Screening crystals that contain tellurium for a chosen formation energy

Among 13 crystals that contain tellurium, we look for one whose formation energy equals -0.230 eV/atom to within 0.020 eV/atom. The formation energy is calculated with PBE+D3(BJ) in VASP 6.6.1, one candidate after another.

Earlier calculations provide the mean nearest-neighbour distance for each of the candidates, and we collect these values in the table that follows.

```
candidate           mean nearest-neighbour distance (Å)
WMo3Te2Se4S2 (Pm)                                  2.50
NaSbTeSe (Pmn2_1)                                  2.78
W2Mo2Te3Se5 (P3m1)                                 2.58
Ga2In2TeSe3 (Pm)                                   2.55
Bi3SbTe6 (R3m)                                     3.08
ScNbPTe2 (R3m)                                     2.66
IrTe2 (Pa-3)                                       2.67
BiSbAs2Te5Se (Cm)                                  2.85
Nb4Te3Se2S3 (Pm)                                   2.55
GaIn3Te4 (Cm)                                      2.74
W3MoTe4S4 (Pm)                                     2.55
Ga2Sb2Te3Se3 (Cm)                                  2.79
W3MoTe2SeS5 (Pm)                                   2.46
```

Among crystals that contain tellurium, a larger mean nearest-neighbour distance has mostly gone together with a higher formation energy in earlier results. We use this trend to decide which candidate to try next.

The search opens with NaSbTeSe, whose calculated formation energy is -0.547 eV/atom. As the last result is too low, we pick Bi3SbTe6, whose mean nearest-neighbour distance of 3.08 Å is larger, and find -0.203 eV/atom. Since the result is too high, BiSbAs2Te5Se comes next. Its mean nearest-neighbour distance of 2.85 Å is smaller. The calculation gives -0.070 eV/atom. Against the rule of thumb, the result for BiSbAs2Te5Se moved away from the target, so the mean nearest-neighbour distance alone does not settle the matter. We proceed with the next step. As the last result is too high, we pick Ga2Sb2Te3Se3, whose mean nearest-neighbour distance of 2.79 Å is smaller, and find -0.242 eV/atom. This crystal thus meets the target of -0.230 eV/atom within the tolerance, and the search is complete after four runs.